For SiO2 (P3_221), the biaxial strain in the (0001) plane was sought at which the calculated volume per atom equals 11.92 Å³ within 0.05 Å³. All runs used non-SCC DFTB in DFTB+. Runs are restricted to -4.5, -3, -1.5 and 0 %.

The first run, at 0 %, gives 12.30 Å³. It is known that stretching a crystal usually gives it more volume. With the current value too high, -1.5 % is chosen next and yields 11.94 Å³. Since this is within the tolerance, no further runs are needed, and the search is complete after two runs.